For Si (diamond), which pressure brings the mean nearest-neighbour distance to 2.3609 Å, within 0.0020 Å? Each trial is an LAK calculation in VASP. The available settings are 0, 1, 2 and 4 GPa. There are no runs at any other setting.

Starting point: 0 GPa, which gives 2.3649 Å. Current value: too high. The physics says that pressure usually brings the atoms closer together, so the next setting is 2 GPa, and it yields 2.3494 Å.

Since the target lies between the values at 0 GPa and 2 GPa, we pick 1 GPa from that range. Result: 2.3570 Å. The results for 0 GPa and 1 GPa, two neighbouring settings, lie on either side of 2.3609 Å. Neither is within the tolerance. Closest is 1 GPa, at 2.3570 Å. Joining the two results with a straight line, the target is reached at about 0.5 GPa.

Here are all the runs from above, in the order they were done.

\begin{tabular}{lr}
\hline
pressure (GPa) & mean nearest-neighbour distance (Å) \\
\hline
0 & 2.3649 \\
2 & 2.3494 \\
1 & 2.3570 \\
\hline
\end{tabular}